Which of 15 films that contain bismuth has an ionisation energy of 4.352 eV, within 0.060 eV? The ionisation energy is calculated with PBE in Quantum ESPRESSO, one candidate at a time.

The candidates and their mean nearest-neighbour distances, as obtained in earlier calculations, are as follows.

```
candidate          crystal structure    film  mean nearest-neighbour distance (Å)
Sr2AgAuBi2(11-20)              P-6m2   9.8 Å                                 2.96
BiS2(001)                       C2/m  22.0 Å                                 2.43
Bi2Sb2Te3Se3(010)                 Cm   6.3 Å                                 2.74
Ba2TaBiO6(010)                  C2/m   9.1 Å                                 2.15
NaBiSeS(100)                  Pmn2_1   6.3 Å                                 2.73
TaSi2BiO8(100)                 I-4m2  10.3 Å                                 1.74
CuBiSCl2(100)                   Cmcm   8.0 Å                                 2.50
AlBiO3(11-20)                    R3c   8.1 Å                                 1.93
Bi4PClO4(010)                   C2/m   3.9 Å                                 2.25
NaBiO2(001)                     C2/c   9.6 Å                                 2.19
Ba2InBi(110)                    Amm2   7.2 Å                                 3.36
In2BiSb(11-20)                   R3m   7.2 Å                                 2.90
Ga2BiSb(11-20)                   R3m   4.5 Å                                 2.68
ZnHgBiBr(11-20)                 P3m1   4.7 Å                                 2.67
InBi(110)                zinc blende   9.7 Å                                 2.95
```

Earlier results for films that contain bismuth show that those with a larger mean nearest-neighbour distance mostly have a lower ionisation energy. This guides the choice of candidates.

The search begins with Ba2TaBiO6(010), which gives 4.499 eV. Above target, so the search moves to Bi4PClO4(010), with a larger mean nearest-neighbour distance (2.25 Å), and obtains 4.632 eV. Contrary to the rule of thumb, Bi4PClO4(010) lies further from the target than the previous candidate. The mean nearest-neighbour distance evidently does not decide the outcome alone, and the search goes on. Since the value is above the target, the next candidate has a larger mean nearest-neighbour distance: BiS2(001) at 2.43 Å, giving 5.051 eV. Against expectation, BiS2(001) moves the result away from the target. The mean nearest-neighbour distance is therefore not the only factor, and further candidates follow. To bring the value down, Bi2Sb2Te3Se3(010) is chosen for its larger mean nearest-neighbour distance of 2.74 Å. It yields 4.898 eV. Since the value is above the target, the next candidate has a larger mean nearest-neighbour distance: InBi(110) at 2.95 Å, giving 4.153 eV. A linear estimate from the last two results points to a mean nearest-neighbour distance near 2.89 Å. The closest remaining candidate is In2BiSb(11-20), at 2.90 Å, with 4.377 eV. This value matches the target of 4.352 eV within the tolerance, so the search ends with this crystal.